This exercise finds the share of Nb replaced by Ta giving NbN (NiAs type) a lattice parameter c of 5.536 Å, within 0.003 Å. All runs are HSE12s calculations in the unnamed plane-wave code. The choice of settings is limited to 0, 12.5, 62.5, 87.5 and 100 %.

At 0 %, the first calculation yields 5.528 Å. The first result, taken at an end of the range, was too low. This leaves only one direction open. Running with 12.5 % gives 5.536 Å. The result lies within the tolerance, and the target of 5.536 Å is met after two runs.